# The strain along [100] under uniaxial stress at which SrHfTiPbO6 (Pmm2) reaches a given minimum direct gap

To find the strain along [100] under uniaxial stress at which SrHfTiPbO6 (Pmm2) has a minimum direct gap of 4.72 eV (within 0.01 eV), calculations were run with B3LYP using VASP. Structural relaxation was done beforehand with PBEsol, and the values here were calculated on those structures. The settings covered by the runs are -3.6, -2.4, -1.2 and 0 %. No other settings can be checked with this data.

A first run is made at -1.2 %. It gives 4.76 eV. This is too high. With one run it is not yet clear which way to go, so a second run is made at -3.6 %. It gives 4.66 eV. The last two runs define a straight line that meets the target at about -2.2 %. The nearest setting available is -2.4 %, where the calculation gives 4.72 eV. This is within the tolerance, and the search ends after three runs.